Calculations with HSE06 in VASP were run on 11 crystals of three elements, one at a time, to find one whose minimum direct gap reached 1.55 eV within 0.20 eV. Geometry: relaxed with PBE prior to the calculations recorded here. Known beforehand, the mean atomic mass of each candidate is listed below.

| candidate | mean atomic mass (u) |
|---|---|
| Si2PbC3 (P3m1) | 49.90 |
| Al3Ga2Sb5 (I-4m2) | 82.92 |
| Sc2Si2O7 (C2/m) | 23.46 |
| CsPbCl3 (Amm2) | 89.29 |
| RbKCl2 (P4/mmm) | 48.87 |
| ZrSnO4 (Cmmm) | 45.66 |
| Mg4CdSe5 (I-4m2) | 60.45 |
| GaInAs2 (P-4m2) | 83.60 |
| K2HCl (R-3m) | 28.66 |
| Pb3Te2Se (P3m1) | 159.30 |
| SrIF (P4/nmm) | 77.84 |

Among crystals of three elements, a higher mean atomic mass had mostly gone with a smaller minimum direct gap in earlier results. The search was steered by this.

A first calculation on Sc2Si2O7 gave a minimum direct gap of 6.51 eV. Too high, so a crystal with a higher mean atomic mass was taken next: CsPbCl3 (mean atomic mass 89.29 u). It gave 3.19 eV. To bring the value down toward the target, a higher mean atomic mass was tried: Pb3Te2Se, at 159.30 u, which gave 1.48 eV. That matched the target of 1.55 eV within the tolerance, and the search among crystals stopped here.